I want the pressure at which TiPt3 (Cu3Au type) has a density of 17.23 g/cm³, to within 0.04 g/cm³. The runs are PBE calculations in the unnamed code. The settings available to me are -2, -1, 0, 0.9, 2.1, 4.5, 9, 15, 22.5 and 30 GPa, and no others.

At 0 GPa the first run gives 17.09 g/cm³.

Pressure raises the density. With the current value too low, that points me to 4.5 GPa, and the run there gives 17.40 g/cm³.

A straight line through the last two runs reaches the target at about 2.03 GPa. The nearest available setting is 2.1 GPa, which gives 17.24 g/cm³.

Close enough to 17.23 g/cm³. I stop the search after three runs.

Table of all runs so far, in the order made:

```
pressure (GPa)  density (g/cm³)
0                         17.09
4.5                       17.40
2.1                       17.24
```